Which biaxial strain in the (001) plane gives Zr3HfO8 (P-4m2) an effective electron mass of 0.874 mₑ, within 0.005 mₑ? This is found by calculation, with PBE in CP2K. The structures had been relaxed beforehand with PBEsol. No setting other than -2, -1, 0, +1 and +2 % can be run.

A first run is made at 0 %. It gives 0.846 mₑ. Too low. The direction is not yet known, so a second run is made at +2 %. It gives 0.803 mₑ. On a linear estimate the target lies at about -1.3 %. The nearest setting that can be used is -1 %. It gives 0.872 mₑ. That is within the tolerance, so the search ends here.

Each run is listed below in the order it was done.

```
strain (%)  electron mass (mₑ)
0                        0.846
2                        0.803
-1                       0.872
```